# Picking one of the crystals that contain tellurium by its formation energy

Out of 14 crystals that contain tellurium, we wanted the one whose formation energy is −1.5308 eV/atom, give or take 0.0400 eV/atom. Each candidate was calculated in turn with SevenNet-l3i5+D3(BJ), using SevenNet 0.13.0. The table below lists the mean nearest-neighbour distance for each candidate, as known from earlier calculations.

| candidate | structure | mean nearest-neighbour distance (Å) |
|---|---|---|
| WMo3Te2S6 | Pm | 2.4579 |
| Zn4CdTe5 | R3m | 2.6597 |
| GaSbTeSe2 | R3m | 2.7636 |
| As2Te2Se | R3m | 2.7734 |
| Zn3Cd2Te5 | R3m | 2.6879 |
| HgZnTe2 | R3m | 2.7109 |
| LaAgTeO | P3m1 | 2.4390 |
| ZnCdTeSe | R3m | 2.5577 |
| BiSb3Te6 | R3m | 3.0489 |
| WMo3Te2Se6 | Pm | 2.5640 |
| InSbTeSe2 | R3m | 2.8200 |
| Mg5ZnHg4Te6S4 | Pm | 2.6272 |
| BiSb2AsTe4S2 | Cm | 2.7363 |
| Sc2Te3 | R-3m | 2.8611 |

Among crystals that contain tellurium, a larger mean nearest-neighbour distance has mostly gone with a higher formation energy in earlier results. I used that to guide the choice. Starting with BiSb2AsTe4S2, the calculated formation energy is −0.1756 eV/atom. Too high, so the next choice is a crystal whose mean nearest-neighbour distance is smaller. That is LaAgTeO, at 2.4390 Å, and it comes out at −1.5286 eV/atom. This crystal is the answer, since its result is within the tolerance of the target.